Matching a required Young's modulus within crystals that contain oxygen

I am looking for a crystal among 10 crystals that contain oxygen whose Young's modulus is 206 GPa, give or take 7 GPa. Each candidate is calculated separately with SevenNet-l3i5 in SevenNet 0.13.0.

From earlier calculations I already have the volume per atom of every candidate. They are listed here.

```json
[
  {"candidate": "BaTiSnPbO6", "structure": "Ama2", "volume per atom (Å³)": 15.7},
  {"candidate": "CaGaO", "structure": "P4/nmm", "volume per atom (Å³)": 16.2},
  {"candidate": "NaBO2", "structure": "P2_1/c", "volume per atom (Å³)": 13.6},
  {"candidate": "Sc3GaO6", "structure": "R-3", "volume per atom (Å³)": 12.0},
  {"candidate": "ZrHf3O8", "structure": "P-1", "volume per atom (Å³)": 11.4},
  {"candidate": "LuAlGa2O6", "structure": "Cm", "volume per atom (Å³)": 11.8},
  {"candidate": "MgO", "structure": "rock salt", "volume per atom (Å³)": 9.6},
  {"candidate": "TiMnO4", "structure": "Cmmm", "volume per atom (Å³)": 10.3},
  {"candidate": "La2YScO6", "structure": "Pm", "volume per atom (Å³)": 17.0},
  {"candidate": "Sc2Zr2O7", "structure": "Fd-3m", "volume per atom (Å³)": 12.4}
]
```

Earlier results for crystals that contain oxygen show that those with a larger volume per atom mostly have a lower Young's modulus. This relation guides the choice among the candidates. The first candidate is ZrHf3O8, with a Young's modulus of 113 GPa. The value lies below the target, which points to a smaller volume per atom. The next candidate is MgO, with 9.6 Å³, and it yields 239 GPa. The straight line through the last two results meets the target near a volume per atom of 10.1 Å³, so I ran TiMnO4, whose volume per atom of 10.3 Å³ is the closest left. It gives 232 GPa. I am closing this search without a match after three runs. To reach 206 GPa, the results and the search rule put the required volume per atom between 10.3 Å³ and 11.4 Å³, and I have no untried candidate in that interval. The nearest result came from TiMnO4, with 232 GPa.